# Setting the lattice parameter c of RbGaCuAs2 (P-4m2) by means of pressure

The target is a lattice parameter c of 8.406 Å for RbGaCuAs2 (P-4m2), with a tolerance of 0.020 Å. The setting varied is the pressure. Each run uses LDA in GPAW 26.7.0. Calculations are available only at 0, 2, 4, 6 and 8 GPa.

Run 1 is at 4 GPa and gives 8.187 Å.

A result that is too low calls for a change of setting. The change is chosen because pressure usually shortens the lattice parameters. 0 GPa is taken next. It yields 8.399 Å.

The target of 8.406 Å is reached within the tolerance. The search ends after two runs.